This section asks which biaxial strain in the (110) plane gives Ba2HfO4 (I4/mmm) a mean nearest-neighbour distance of 2.290 Å, within 0.002 Å, and answers it with MACE-MPA-0 calculations in MACE. Calculations can be done at -1, -0.5, 0, +0.5 and +1 % and at no other setting.

The search begins at 0 %, with a result of 2.273 Å.

It is known that stretching a crystal usually moves its atoms apart. With the current value too low, the search continues at +1 %, which yields 2.289 Å.

With this value the target of 2.290 Å is met, and no further run is needed.